### Pressure as a handle on the volume per atom of ReW2MoS8 (P-6m2)

Which pressure gives ReW2MoS8 (P-6m2) a volume per atom of 17.610 Å³, within 0.030 Å³? Calculations with rev-vdW-DF2 in CP2K will tell us. Our options for the calculation are 0, 0.5, 1, 1.5 and 2 GPa. Any answer has to be one of these.

We start at 0 GPa and get 17.799 Å³. With the value too high, and given that pressure lowers the volume per atom, the next setting to try is 0.5 GPa. It gives 17.625 Å³. Close enough to 17.610 Å³, and the search ends after two runs.